Which pressure gives Y3Si6N11 (P4bm) a volume per atom of 11.740 Å³, within 0.040 Å³? Calculations with MACE-MPA-0+D3(BJ) in MACE 0.3.16 will tell us. Before guessing, remember that the setting can only be 0, 3, 6, 9 and 12 GPa, because those are the runs we are able to do.

We start at 9 GPa and get 11.127 Å³.

With the value too low, and given that pressure lowers the volume per atom, the next setting to try is 6 GPa. It gives 11.327 Å³.

Put a straight line through the last two results and it crosses the target around -0.2 GPa. The closest setting on offer is 0 GPa, which gives 11.768 Å³.

So 0 GPa is our answer, with 11.768 Å³, found in three runs.